There are 12 films that contain antimony to choose from, and the one wanted has an ionisation energy of 4.5 eV, to within 0.1 eV. Its ionisation energy is found by calculations with PBE in VASP, done for one candidate after another. For each candidate, the mean nearest-neighbour distance has been calculated before, and the values are given in the table below.

```
candidate	crystal structure	film	mean nearest-neighbour distance (Å)
B2SbAs(11-20)	R3m	7.2 Å	2.10
AlGaSbP(11-20)	R3m	4.1 Å	2.40
CaMg2Sb2(0001)	P-3m1	22.7 Å	2.92
Al3Sb2As(11-20)	P3m1	6.4 Å	2.58
CdSb2(100)	Pna2_1	17.0 Å	2.83
Al4SbAs3(010)	Cm	4.1 Å	2.45
GaInSbAs(11-20)	R3m	6.6 Å	2.61
Zr2Rh2BiSb(11-20)	R3m	9.0 Å	2.66
CsSbF6(11-20)	R-3	8.2 Å	2.07
GaBSb2(11-20)	R3m	4.0 Å	2.33
GaIn4Sb5(010)	Cm	9.3 Å	2.79
Al5GaSb6(010)	Cm	6.6 Å	2.69
```

Earlier results for films that contain antimony show that those with a larger mean nearest-neighbour distance mostly have a lower value of the ionisation energy. This was used to guide the choice of candidates. The first calculation is for CsSbF6(11-20) and gives 9.5 eV. The value is too high. The next choice is therefore CaMg2Sb2(0001), which has a larger mean nearest-neighbour distance of 2.92 Å, and its result is 3.9 eV. A linear estimate points to a mean nearest-neighbour distance of about 2.83 Å. Among the remaining crystals, CdSb2(100) is closest (2.83 Å). For it, 4.5 eV is found. The search is complete: CdSb2(100) gives 4.5 eV, after three runs in total.